### Effect of thickness of a hydrogen-capped film with (11-20) faces on the minimum direct gap of Si (P6_3/mmc), with a target value in view

Question: what thickness of a hydrogen-capped film with (11-20) faces gives Si (P6_3/mmc) a minimum direct gap of 2.4 eV, within 0.1 eV? The runs below use PW91 as implemented in SIESTA. Before these calculations, all structures were relaxed with PBEsol. Runs are available at 3.8, 5.7, 7.7 and 9.6 Å and at no other settings.

Starting at 7.7 Å, I get 2.0 eV. That is too low, and one run does not show which way to go, so I try 5.7 Å. It gives 2.4 eV. The value is close enough to 2.4 eV, so I end the search after two runs.